This search runs through 9 crystals of space group Pm one by one. It stops at a minimum optical phonon frequency of 101.16 cm⁻¹, within 3.00 cm⁻¹. All calculations use PET-OMAD-S in UPET.

Below, each candidate appears with its known mean atomic mass.

| candidate | mean atomic mass (u) |
|---|---|
| AlSb3As3P | 81.0 |
| Pb6Te2Se3S | 147.3 |
| Ge6Te2Se3S | 80.0 |
| YSc2AlN4 | 32.7 |
| Zr3Si5Ge4C4 | 47.0 |
| NbZn2BiN4 | 61.1 |
| SbAs3 | 86.6 |
| Sn6Te2Se3S | 103.0 |
| Ga7BN8 | 38.2 |

Earlier results cover crystals of space group Pm. In these, the minimum optical phonon frequency is mostly lower where the mean atomic mass is higher. The search uses this as a guide. Candidate one is SbAs3. Result: 74.60 cm⁻¹. The value lies below the target. A candidate with a lower mean atomic mass is needed. NbZn2BiN4, at 61.1 u, gives 72.01 cm⁻¹. The result for NbZn2BiN4 moved away from the target. This goes against the rule of thumb. The mean atomic mass alone does not decide the outcome. We are below the target, and a crystal with a lower mean atomic mass comes next: YSc2AlN4, at 32.7 u. Its result is 101.76 cm⁻¹. This crystal meets the target of 101.16 cm⁻¹. The search stops.